For Co2Rh (P-6m2), we look for the strain along [0001] under uniaxial stress giving a volume per atom of 12.206 Å³, accepting results within 0.010 Å³. The calculations use MACE-MPA-0 in MACE 0.3.16. Runs are possible at -2, -1, 0, +1 and +2 % and at no other setting.

The first run, at 0 %, gives 12.332 Å³.

Because stretching a crystal usually gives it more volume and the current value is too high, the workflow selects -1 % as the next setting. It returns 12.267 Å³.

A linear estimate from the last two results puts the target at roughly -1.9 %, so the next run is at -2 %. It gives 12.207 Å³.

This lies within the tolerance, so the search ends.